Which of 12 crystals of space group Cmmm has a density of 5.949 g/cm³, within 0.300 g/cm³? The density is calculated with PET-OMat-S in UPET 0.3.1, one candidate at a time. The candidates and their known mean atomic masses are:

```
candidate  mean atomic mass (u)
Co3WSi8                      49
Fe6Co5Ni                     57
Co2WMo                       99
TiMoN                        53
YScGaN3                      41
HfTi                        113
TaW3                        183
TeSe3                        91
GeSnO4                       43
CrSnS4                       50
Sb                          122
La4FeCuO8                    57
```

Earlier results for crystals of space group Cmmm show that those with a higher mean atomic mass mostly have a higher density. This trend guided the choice of candidates. The first candidate is Sb, with a density of 6.826 g/cm³. With the value too high, the next candidate is HfTi, with a lower mean atomic mass (113 u). It yields 9.479 g/cm³. With HfTi, the result moves the wrong way despite the rule of thumb, so the mean atomic mass does not explain everything. The search proceeds. Since the value is above the target, TeSe3 is chosen for its lower mean atomic mass of 91 u. Its result is 6.002 g/cm³. This crystal meets the target of 5.949 g/cm³, so the search stops here.